### Matching a wanted ionisation energy among films with (001) faces

The task is to find, among 9 films with (001) faces, one with an ionisation energy of 5.3 eV within 0.1 eV. The ionisation energy is calculated with PBEsol in CP2K, candidate by candidate. All calculations use structures relaxed with r2SCAN.

Earlier calculations give the following band gap for the candidates:

| candidate | crystal structure | film | band gap (eV) |
|---|---|---|---|
| Si3Ge2(001) | C2/m | 5.4 Å, H-capped | 2.2 |
| HfO2(001) | P4_2/mnm | 6.4 Å | 4.2 |
| MgHf2O5(001) | Cmcm | 5.2 Å | 3.3 |
| ScNbO4(001) | P2/c | 10.1 Å | 3.0 |
| HfMoN2O2(001) | C2/m | 13.0 Å | 1.2 |
| SiGe2(001) | C2/c | 12.9 Å, H-capped | 0.8 |
| RuS2(001) | Pa-3 | 11.2 Å | 0.9 |
| Li4PH(001) | I4_1/a | 12.1 Å | 1.3 |
| CaMoO4(001) | I4_1/a | 5.7 Å | 3.6 |

Earlier results show that for films with (001) faces the band gap and the ionisation energy mostly rise together: a larger band gap, a higher ionisation energy. The choice follows this rule. The first calculation, for Li4PH(001), gives 3.4 eV. Below target. The next candidate, ScNbO4(001), has a larger band gap of 3.0 eV and gives 6.9 eV. Linear estimate from the last two results: band gap about 2.2 eV. Nearest remaining: Si3Ge2(001), with 2.2 eV, giving 5.3 eV. The target of 5.3 eV is met, and the search ends with this crystal.